We look for the biaxial strain in the (001) plane that brings the net spin moment per atom of FeRh (CsCl type) to 1.97 μB, within 0.01 μB, using PBE calculations in FLEUR. Structures had been relaxed with PBEsol before these calculations. Runs are possible only at the following settings: -4.5, -3, -1.5 and 0 %.

A first run at -1.5 % yields 2.09 μB.

The result exceeds the target. A second run, at -4.5 %, shows the direction and gives 1.97 μB. This lies within the tolerance of the target, so no further run is needed. Total: two runs.